Finding the share of Te replaced by S that gives CdCu2SnTe4 (I-42m) a chosen distance to the site's neighbours

We want the share of Te replaced by S at which CdCu2SnTe4 (I-42m) has a distance to the site's neighbours of 2.4276 Å, give or take 0.0040 Å, and find it with r2SCAN in VASP 6.6.1. The set of possible runs is fixed: 0, 6.25, 12.5 and 25 %.

We start at 25 %, which gives 2.4192 Å. With the first run at the end of the available range and its result too low, the search can only move one way. Next is 6.25 %, which gives 2.4423 Å. From a straight line through the last two runs, the target should lie near 18.2 %. A run at 12.5 %, the nearest setting on offer, gives 2.4385 Å. Since 12.5 % and 25 % are next to each other among the settings and the target of 2.4276 Å lies between their results, there is nothing further to try. Neither is within the tolerance. The nearer result is 2.4192 Å, for 25 %, and a straight line between the two reaches the target at about 19.6 %.